Question: at what biaxial strain in the (001) plane does the mean nearest-neighbour distance of ReWSnSe6 (Cm) reach 2.586 Å, within 0.001 Å? I answered this with PBE+D3(BJ) calculations in VASP. There are no runs outside -2, -1, 0, +1 and +2 %, so intermediate settings cannot be checked.

I began at -1 % and got 2.574 Å. The value so far is too low. Since stretching a crystal usually moves its atoms apart, the next setting to try is 0 %, which gives 2.578 Å. The last two runs, joined by a straight line, reach the target at roughly +2.0 %. At +2 %, the nearest possible setting, the result is 2.586 Å. That is close enough to 2.586 Å to be within the tolerance, so no further runs are needed.